Looking among crystals that contain calcium for one with the wanted shear modulus

Among 14 crystals that contain calcium, I looked for one with a shear modulus of 12.76 GPa to within 3.00 GPa. The calculations were done with PBEsol in the unnamed code, one candidate at a time.

Earlier calculations give the volume per atom for every candidate, as follows:

```
candidate,structure,volume per atom (Å³)
CaMg5Se6,Cm,27.41
BaSrCa2Sb2O,Imm2,28.86
Sr2CaGa3Ge3H3,R3,18.03
SrCaAu4O8,I-4,13.32
SrCa2Ga3Ge3H3,R3,17.50
BaCaLi2Bi2,P-3m1,28.40
CaHfN2,I4_1/amd,12.63
Ca3Ag3As2P,P-6,20.10
SrCaZn4P4,C2/m,19.21
CaMg5GeSnO2,Amm2,16.59
BaSr3CaO5,Cm,16.95
Ca2SiGeN4,I-4,12.43
Ca2SiGeO6,Fm-3m,9.75
Ca2Ge3O8,C2/m,11.65
```

Among crystals that contain calcium, a larger volume per atom has mostly gone with a lower shear modulus in earlier results. That helped decide which candidate to try. The first candidate was BaSr3CaO5, with a shear modulus of 52.73 GPa. The result lies above the target. The next candidate was CaMg5Se6, with a larger volume per atom of 27.41 Å³, and it gave 11.62 GPa. That matches the target of 12.76 GPa within the tolerance, so this is the crystal I was looking for. It took two runs to find it.